The aim is to find the strain along [11-20] under uniaxial stress at which AlN (wurtzite) has a mean nearest-neighbour distance of 1.8936 Å, within 0.0008 Å. Method: PBEsol in GPAW 26.7.0. The search is limited to -2.25, -1.5, -0.75 and 0 %, as runs at other settings are not possible.

The first run, at -2.25 %, gives 1.8847 Å. So far the result is too low. Because stretching a crystal usually moves its atoms apart, the search moves to -0.75 %, which gives 1.8922 Å. Still short of the target after a step in the right direction. At 0 % the result is 1.8960 Å. Between -0.75 % and 0 % the result crosses 1.8936 Å, yet neither setting lands within the tolerance. No setting in between is available. The nearest result is 1.8922 Å, from -0.75 %. Interpolating linearly gives about -0.47 %.